We seek the biaxial strain in the (001) plane at which Rh (fcc) attains a density of 12.018 g/cm³ to within 0.020 g/cm³, determining it through GFN1-xTB calculations in tblite. Only the settings -3, -2, -1 and 0 % are accessible to the calculations, which restricts the comparison to these points.

The opening run is made at -1 % and returns 12.132 g/cm³. The result so far was too high, and since stretching a crystal usually lowers its density, the next run used 0 %, which gave 12.004 g/cm³. This lies within the tolerance, and the search ended there.